The task is to determine at which strain along [001] under uniaxial stress the volume per atom of PbTe (rock salt) comes to 35.927 Å³ within 0.030 Å³. Each run is a PBE calculation in SIESTA 5.4.2. We are restricted to the settings 0, +0.5, +1 and +1.5 %, and no other runs can be performed.

At 0 %, the starting point, the result is 35.828 Å³. So far the value is too low. Since stretching a crystal usually gives it more volume, the next setting should lie on the side that corrects this, and we therefore try +1 %, which gives 36.135 Å³. A straight line through the last two runs reaches the target at about +0.32 %. The nearest available setting is +0.5 %, and it gives 35.981 Å³. The search therefore ends without a setting that satisfies the tolerance. Between the neighbouring settings 0 % and +0.5 % the result passes through the target of 35.927 Å³, but neither run lands close enough to it. The best we can offer is +0.5 %, with 35.981 Å³. Interpolating linearly between the two results, we would expect to reach the target at about +0.32 %.